From a set of 8 crystals of three elements, a crystal with a maximum atomic spin moment of 6.88 μB, within 0.20 μB, is to be found. For this, PBE+U calculations in VASP are carried out on one candidate after another.

Earlier calculations provide the volume per atom for every candidate. These values are given in the following table.

| candidate | volume per atom (Å³) |
|---|---|
| EuFe6Sn6 (Cmcm) | 17.85 |
| Eu2ReMo3 (P6_3/mmc) | 20.27 |
| CrIr3O6 (Cmmm) | 11.68 |
| CaNi4O6 (Cmcm) | 10.17 |
| Li2Cr4O7 (C2/c) | 11.13 |
| Ni3GeO5 (P4/nmm) | 11.19 |
| Ti3MnO7 (P2_1/m) | 11.99 |
| Gd2Au2Ir15 (R-3m) | 16.81 |

Among crystals of three elements, earlier results indicate that a larger volume per atom mostly goes with a larger maximum atomic spin moment. The search uses this as a guide.

The first candidate is CrIr3O6, with a calculated maximum atomic spin moment of 3.75 μB. This is below the target, so a crystal with a larger volume per atom is taken next. The choice is EuFe6Sn6, whose volume per atom is 17.85 Å³, and it gives 6.75 μB. With this result inside the tolerance, the search identifies this crystal as the one sought.